**Tuning the mean nearest-neighbour distance of Al2In2S5O (C2) by strain along [100] under uniaxial stress**

For Al2In2S5O (C2), the strain along [100] under uniaxial stress is varied until the mean nearest-neighbour distance is within 0.0005 Å of 2.2300 Å. The runs use PET-OMAD-S+D3(BJ) in UPET 0.3.1. The available settings are limited to -2, -1, 0, +1 and +2 %.

The first run, at 0 %, gives 2.2321 Å.

The value so far is too high. Since stretching a crystal usually moves its atoms apart, the next setting is -1 %, which gives 2.2297 Å. The value falls inside the tolerance, which ends the search.